Task: find which of 11 crystals of space group I4/mmm that contain aluminium had an elastic constant C44 of 32.57 GPa, within 2.00 GPa. The elastic constant C44 was calculated with PBE in VASP 6.6.1, one candidate at a time.

Known from previous calculations, the formation energy of the candidates was as follows.

| candidate | formation energy (eV/atom) |
|---|---|
| Sc2AlN3 | -1.568 |
| LiAl3 | -0.094 |
| Al3Mo | -0.257 |
| Al2CoNi | -0.609 |
| TiAl3 | -0.408 |
| Al2Co | -0.423 |
| Al3Mo2 | -0.099 |
| Al2Pt | -0.722 |
| TaAl3 | -0.320 |
| TiAl2Co2 | -0.328 |
| VAl3 | -0.294 |

Among crystals of space group I4/mmm that contain aluminium, a higher formation energy had mostly gone with a lower elastic constant C44 in earlier results. The search was steered by this. The search began with TiAl2Co2. Result: 124.61 GPa. To bring the value down toward the target, a higher formation energy was tried: LiAl3, at -0.094 eV/atom, which gave 32.43 GPa. That matched the target of 32.57 GPa within the tolerance, and the search among crystals stopped here.